Question: at which share of In replaced by Ga does the formation energy of In8Se5S3 (single layer) reach −0.602 eV/atom, within 0.004 eV/atom? Answered with MACE-MPA-0 calculations in MACE. Calculations can be done at 0, 25, 50, 87.5 and 100 % only.

The first run, at 100 %, gives −0.622 eV/atom. First run at an extreme setting: the value is too low. All remaining settings lie on one side of it. Next is 50 %, with a result of −0.567 eV/atom. On a straight line through the last two runs, the target falls at about 82 %. The run at 87.5 %, closest to that, gives −0.602 eV/atom. That lies close enough to the target of −0.602 eV/atom, and the search stops here after three runs.